Using MACE 0.3.16 with MACE-MPA-0, runs for MnFe3Pd2Pt2 (Pmmm) at different values of strain along [100] under uniaxial stress are made until the volume per atom comes within 0.006 Å³ of 14.069 Å³. Only -2.4, -1.2, 0 and +2.4 % are available as settings for the runs.

First run at 0 %: 14.118 Å³. Result too high at this point. It is known that stretching a crystal usually gives it more volume. Following that, −1.2 % was tried and gave 14.082 Å³. Not far enough yet. Continuing to −2.4 % yields 14.052 Å³. Outcome: nothing within tolerance. Results for the neighbouring settings −2.4 % and −1.2 % lie on either side of 14.069 Å³. −1.2 % comes closest with 14.082 Å³, and a straight line between the two reaches the target at about −1.7 %.